The goal is a Young's modulus of 154 GPa, to within 9 GPa, among 13 crystals of four elements. Candidates are calculated one after another with SevenNet-0 in SevenNet. The candidates and their mean nearest-neighbour distances, as obtained in earlier calculations:

\begin{tabular}{lr}
\hline
candidate & mean nearest-neighbour distance (Å) \\
\hline
Ca2MgAsN (P4/mmm) & 2.4472 \\
W3MoSi7Ge (I4mm) & 2.6184 \\
LiYTi2O6 (Pmn2\_1) & 1.9349 \\
AlCuSeS (Cc) & 2.3249 \\
Al6SbAs2P3 (C2) & 2.4232 \\
HfTi2WC4 (C2/m) & 2.1835 \\
AlGa3InAs5 (Imm2) & 2.5117 \\
CaLaAlO4 (I4mm) & 2.0644 \\
CaTi2SnO6 (Fm-3m) & 2.1226 \\
Ta2WCN2 (P3m1) & 2.2143 \\
LaErAsP (R3m) & 2.8967 \\
Ti4CrFe2Cu (R3m) & 2.5409 \\
Y2Sc3InN6 (Cm) & 2.2857 \\
\hline
\end{tabular}

In earlier results for crystals of four elements, mean nearest-neighbour distances and Young's moduli mostly move in opposite directions: a larger mean nearest-neighbour distance, a lower Young's modulus. The selection follows this trend.

The calculation for Ta2WCN2, the first candidate, yields 288 GPa. Too high, so next comes a crystal with a larger mean nearest-neighbour distance: W3MoSi7Ge, at 2.6184 Å. It gives 158 GPa. This crystal is the one sought, and the search ends here.